The aim was a mean nearest-neighbour distance of 2.9410 Å for Mg5ZnTe6 (P-31m), within 0.0009 Å, by adjusting the strain along [0001] under uniaxial stress. All runs were HSE06 calculations in the unnamed plane-wave code. We can run at -2, -1, 0, +1 and +2 %, but not at anything in between or beyond those.

I started at 0 %, which gave 2.9361 Å. So far the value had come out too low. As stretching a crystal usually moves its atoms apart, the sensible next step was +2 %, and that run gave 2.9462 Å. A straight line through the last two runs reaches the target at about +1.0 %. The nearest available setting is +1 %, which gave 2.9410 Å. That falls within the tolerance, so no further runs were needed.

All the runs are set out below in chronological order.

| strain (%) | mean nearest-neighbour distance (Å) |
|---|---|
| 0 | 2.9361 |
| 2 | 2.9462 |
| 1 | 2.9410 |